Goal: a formation energy of -1.177 eV/atom (tolerance 0.100 eV/atom) among 13 crystals of space group C2/m. Method: WC in SIESTA, one candidate per run.

For every candidate, the mean atomic mass was known beforehand. It is listed below.

| candidate | mean atomic mass (u) |
|---|---|
| Zr3Ti4N7 | 40 |
| Cs4NiPdSb4 | 118 |
| NbSb2 | 112 |
| Cs4NiPdBi4 | 153 |
| BiP6 | 56 |
| PbSbS2Br | 95 |
| SnPb2O6 | 70 |
| Y2ScAlO6 | 35 |
| Ti2Ta3C5 | 70 |
| TiO | 32 |
| TaAlO4 | 45 |
| Sr2MgB2Se6 | 63 |
| Cs4NiPdAs4 | 100 |

To choose among the candidates, I rely on earlier results for crystals of space group C2/m, which show that those with a higher mean atomic mass mostly have a higher formation energy. I started with Cs4NiPdAs4 and obtained -0.562 eV/atom. The result is above the target. Next came SnPb2O6, with a lower mean atomic mass of 70 u, which gave -1.124 eV/atom. This is the crystal the search was meant to find, and no further candidates need checking.